How the formation energy of In6Se5S (Cm) depends on share of Se replaced by Te: status of the search

I am looking for the share of Se replaced by Te at which the formation energy of In6Se5S (Cm) comes to −0.5068 eV/atom (within 0.0090 eV/atom), using SevenNet-l3i5+D3(BJ) in SevenNet 0.13.0. For this question I am limited to the settings 0, 40, 60, 80 and 100 %, and I cannot place runs between them.

At 60 % I get −0.3823 eV/atom. The value is too high so far. With only one point the direction is unknown, so next I calculated at 80 % and got −0.3548 eV/atom. The last step went the wrong way, so I went to 0 % on the other side. It gives −0.5065 eV/atom. With that, the target of −0.5068 eV/atom is met within the tolerance, after three runs in total.